### Searching among crystals of space group I-4 for a prescribed formation energy

Among 14 crystals of space group I-4, a crystal with a formation energy of −3.12 eV/atom within 0.10 eV/atom is sought. The candidates are calculated one after another with MACE-MPA-0 in MACE 0.3.16. The mean nearest-neighbour distance of each candidate, known from earlier calculations, is listed in the following table.

```
candidate,mean nearest-neighbour distance (Å)
ZnIn2Se4,2.55
HfSiGeSnO8,1.80
GaInAg2S4,2.41
CdAgAuSiS4,2.31
Cd4SiGeO8,1.86
Mg2SiSnN4,1.90
LuTaSi2O8,1.75
VCrS4,2.20
YNbSi2O8,1.75
YNbGe2O8,1.86
MgZnSn2Sb4,2.74
In4SbAs2P,2.65
AlBiO4,1.82
LuHf2TaO8,2.01
```

The choice of candidates was guided by earlier results for crystals of space group I-4, according to which those with a larger mean nearest-neighbour distance mostly show a higher formation energy. Calculation of MgZnSn2Sb4 as the first candidate yields −0.09 eV/atom. The value is too high, and YNbGe2O8, having a smaller mean nearest-neighbour distance of 1.86 Å, is therefore examined. It gives −2.45 eV/atom. The result lies above the target. Accordingly, LuTaSi2O8, whose mean nearest-neighbour distance of 1.75 Å is smaller, is calculated next and gives −3.09 eV/atom. This crystal is therefore the one that was sought, and the search was concluded after three runs.